The study seeks the biaxial strain in the (001) plane at which ZrTiO4 (I-4m2) has a volume per atom of 12.819 Å³, within 0.020 Å³. We run PET-MAD-S 1.6 in UPET 0.3.1 to find it. Runs are available at -1, 0, +1 and +2 % and at no other setting.

At 0 %, the first calculation yields 12.851 Å³.

The value so far is too high. Since stretching a crystal usually gives it more volume, the search moves to −1 %, which gives 12.765 Å³.

No available setting meets the tolerance. The neighbouring settings −1 % and 0 % bracket the target of 12.819 Å³, yet both miss it. Of the two, 0 % comes closest at 12.851 Å³. Linear interpolation places the target at about −0.4 %.